Which of 10 crystals of space group R3m that contain carbon has a density of states near the Fermi level of 0.449 states/eV per atom, within 0.010 states/eV per atom? The density of states near the Fermi level is calculated with r2SCAN in the unnamed code for one candidate at a time. Structural relaxation preceded these calculations and was done with LDA.

For every candidate the mean atomic mass is already known, as listed below.

| candidate | mean atomic mass (u) |
|---|---|
| Hf3Ge2Sn2C3 | 95 |
| SiPb2C | 114 |
| Hf2Sn2Pb3C3 | 125 |
| SiSn2C | 69 |
| Si3Sn2Pb2C3 | 77 |
| SiGe2C | 46 |
| Nb3Ge2Sn2C3 | 70 |
| Si3Ge2Sn2C3 | 50 |
| Si3Ge3Sn2C2 | 56 |
| Ti2Sn2Pb3C3 | 99 |

Among crystals of space group R3m that contain carbon, a higher mean atomic mass has mostly gone with a higher density of states near the Fermi level in earlier results, and this guides the search. Calculated first, Si3Ge3Sn2C2 gives 0.157 states/eV per atom. The value falls short, so the choice falls on a higher mean atomic mass: Ti2Sn2Pb3C3 (99 u) yields 0.443 states/eV per atom. The crystal thus meets the target within the tolerance, and the search ended.